Which of 13 crystals that contain bismuth attains an effective electron mass of 1.1 mₑ, within a tolerance of 0.1 mₑ? Candidates are calculated in turn, at the LDA level in FLEUR MaX-R8.1. Before these calculations, the structures were relaxed using PBEsol. From earlier work, the minimum direct gap is available for each of the candidates, and is collected in the following table.

| candidate | minimum direct gap (eV) |
|---|---|
| NaTi2BiO6 (Fm-3m) | 1.690 |
| ZrCoBi (half-Heusler) | 1.730 |
| NaLaMg4Bi4 (P2/m) | 0.505 |
| Cs2AgBiBr6 (Fm-3m) | 2.161 |
| BaLiBi (P-6m2) | 0.319 |
| Na2BiSbO6 (R3) | 0.732 |
| Na2NbBiO6 (R3) | 1.579 |
| NbBiO4 (Cmmm) | 1.347 |
| NaTi2BiO6 (P4/mmm) | 2.283 |
| ZnPbBi2O6 (R3) | 1.901 |
| ZnSnBi2O6 (R3) | 3.225 |
| Ca3BiN (Pm-3m) | 0.303 |
| BaLiBi (P6_3/mmc) | 0.583 |

For crystals that contain bismuth, previous results indicate that the effective electron mass tends to be larger when the minimum direct gap is larger. This tendency informs which candidate is tried.

The calculation for Ca3BiN, the first candidate, yields 0.1 mₑ. The value lies below the target, and Na2NbBiO6, whose minimum direct gap of 1.579 eV is larger, is tried next. The result is 0.5 mₑ. Being too low, the result points towards a larger minimum direct gap. The choice falls on NaTi2BiO6 (P4/mmm) (2.283 eV), which gives 0.7 mₑ. As the result falls short of the target, the next candidate should have a larger minimum direct gap. ZnSnBi2O6, with 3.225 eV, yields 1.1 mₑ. The target of 1.1 mₑ is matched to within the tolerance, and the search among the crystals stops here.